We want the share of Cu replaced by Ag at which CuRu (R-3m) has a lattice parameter a of 2.6686 Å. A tolerance of 0.0070 Å is allowed. The runs use PBEsol in GPAW 26.7.0. The available settings are 0, 25, 50, 75 and 100 %. No other values can be run.

We start at 100 %. The result is 2.7114 Å. The first run used the setting at one end of the range, and its value came out too high. Only settings on one side remain, so 75 % is next. It gives 2.6828 Å. The direction is right, so we keep going. At 25 %, the result is 2.6311 Å. The last two runs define a straight line. It meets the target at roughly 61 %. At 50 %, the nearest setting, we get 2.6488 Å. Result: no setting works. 50 % and 75 % sit next to each other and bracket 2.6686 Å. Neither is close enough. The nearest is 75 % at 2.6828 Å. Interpolating linearly between them gives about 65 %.